# Setting the minimum direct gap of CsAu (CsCl type) by adjusting the strain along [111] under uniaxial stress

I want the strain along [111] under uniaxial stress at which CsAu (CsCl type) has a minimum direct gap of 1.267 eV, to within 0.005 eV. To find it, I run HSE06 calculations in Quantum ESPRESSO. The geometries come from a prior relaxation with LDA. Only the following settings can be computed: -2.25, -1.5, -0.75 and 0 %.

The first run, at -1.5 %, gives 1.207 eV.

The result falls short of the target. I do not yet know the direction, so I try -0.75 % next, giving 1.238 eV.

The straight line through the last two runs crosses the target at about -0.05 %. I therefore calculate at 0 %, the nearest setting, which yields 1.268 eV.

With this I have met the target of 1.267 eV after three runs.

The table below lists every run I made, in the order I made them.

\begin{tabular}{lr}
\hline
strain (\%) & minimum direct gap (eV) \\
\hline
-1.5 & 1.207 \\
-0.75 & 1.238 \\
0 & 1.268 \\
\hline
\end{tabular}